Calculations with PET-OMat-S in UPET 0.3.1 are run on 13 crystals that contain magnesium in turn. The aim is a mean nearest-neighbour distance of 2.7596 Å. The tolerance is 0.0400 Å.

The following table lists the mean atomic mass of the candidates, which is already known.

| candidate | structure | mean atomic mass (u) |
|---|---|---|
| CaMgF4 | P4/mmm | 23 |
| CaMgAsBr | Pmm2 | 55 |
| Mg2Co3Ni3C2 | P4mm | 43 |
| Mg2MnB6 | C2/m | 19 |
| Mg3As2 | P-3m1 | 45 |
| CaMgCuS3 | P-62m | 37 |
| Mg2Fe3Co3C2 | P4mm | 42 |
| MgZn3O4 | Pmm2 | 36 |
| Mg2Cu2SnSb | P-4m2 | 69 |
| MgCd3S4 | Amm2 | 61 |
| Mg14GaW | Amm2 | 37 |
| KMgSb | P6_3mc | 62 |
| Mg2Hg3Pt3 | Pm | 154 |

For crystals that contain magnesium, earlier results show a trend. Where the mean atomic mass is higher, the mean nearest-neighbour distance is mostly larger. The choice of candidates follows this trend.

The search starts with Mg3As2. The result is 2.6870 Å. The value is too low. CaMgAsBr is calculated next, because its mean atomic mass of 55 u is higher. The result is 2.7056 Å. A linear estimate from the last two results points to a mean atomic mass of about 84 u. The closest remaining candidate is Mg2Cu2SnSb, with 69 u. Its result is 2.6939 Å. The result for Mg2Cu2SnSb moved away from the target, against the rule of thumb. So the mean atomic mass is not all that counts. The search continues. Since the value is too low, the next crystal needs a higher mean atomic mass. Mg2Hg3Pt3 has a mean atomic mass of 154 u. Its calculated value is 2.7683 Å. This is the crystal the search was looking for. It was found after four runs.